Which of 10 crystals that contain nitrogen has a longitudinal speed of sound of 10.614 km/s, within 0.200 km/s? The search answers this by calculating one candidate at a time with PBEsol in VASP.

Each candidate appears below with its known mean atomic mass.

| candidate | structure | mean atomic mass (u) |
|---|---|---|
| ScAlGaN3 | I4mm | 30.61 |
| Y2ScInN4 | R-3m | 49.20 |
| GaIn3N4 | P-43m | 58.78 |
| Al3P2N | I-4m2 | 26.15 |
| HfNbN2 | P-6m2 | 74.85 |
| AlN | zinc blende | 20.49 |
| BaHfN2 | P4/nmm | 85.96 |
| Ti2NbC2N | I4mm | 37.78 |
| YScN2 | I4_1/amd | 40.47 |
| Y3Sc2InN6 | P-3m1 | 46.29 |

For crystals that contain nitrogen, earlier results link mean atomic mass and longitudinal speed of sound. A higher value of one mostly comes with a lower value of the other. The choice of candidates follows this.

Candidate 1 is Al3P2N, with a longitudinal speed of sound of 8.271 km/s. This is below the target. The next crystal is AlN, whose mean atomic mass of 20.49 u is lower. It gives 10.551 km/s. This is within the tolerance. This crystal is the one sought.